To find which of 11 crystals that contain tin had a mean nearest-neighbour distance of 1.6893 Å (tolerance 0.0400 Å), I calculated the mean nearest-neighbour distance candidate by candidate using VASP with r2SCAN-L.

The mean atomic mass of each candidate was already known and is listed below.

<table>
<tr><th>candidate</th><th>mean atomic mass (u)</th></tr>
<tr><td>Ga2CdSnAs4 (I-42m)</td><td>83.78</td></tr>
<tr><td>SrSnSe3 (cubic perovskite)</td><td>88.65</td></tr>
<tr><td>SnSiO4 (P6_3)</td><td>35.13</td></tr>
<tr><td>CdCuAgSnSe4 (I-4)</td><td>89.80</td></tr>
<tr><td>CdSnAsP (R3m)</td><td>84.25</td></tr>
<tr><td>Ag3Sn (Pmmn)</td><td>110.58</td></tr>
<tr><td>CaCu2Sn2 (Cmcm)</td><td>80.92</td></tr>
<tr><td>SnO2 (rutile)</td><td>50.24</td></tr>
<tr><td>SnO2 (P6_322)</td><td>50.24</td></tr>
<tr><td>IrSn (P6/mmm)</td><td>155.47</td></tr>
<tr><td>Ag3Sn (Fm-3m)</td><td>110.58</td></tr>
</table>

In earlier results for crystals that contain tin, the mean nearest-neighbour distance was mostly larger when the mean atomic mass was higher, which I used to pick the next candidate.

The first candidate was CdSnAsP, and its mean nearest-neighbour distance came out as 2.5391 Å. Too high, so I moved to a lower mean atomic mass and tried SnSiO4, whose mean atomic mass is 35.13 u. The result was 1.6681 Å. That was it: SnSiO4 came out at 1.6681 Å, meeting the target of 1.6893 Å. The search took two runs.